Let's find the strain along [0001] under uniaxial stress at which the volume per atom of Ta4WN5 (P-6m2) hits 10.543 Å³, within 0.010 Å³. We use VASP with PBEsol for each run. The settings we can run are -2, -1, 0, +1 and +2 %, and those are the only ones available to us.

First we try +2 %. The result is 10.649 Å³.

The value so far is too high. We know that stretching a crystal usually gives it more volume, so the next setting should be on the side this points to. That is +1 %, and it gives 10.594 Å³.

A straight line through the two most recent points crosses the target at about +0.1 %. Running at the nearest setting, 0 %, gives 10.540 Å³.

That is within the tolerance, and the search stops after three runs.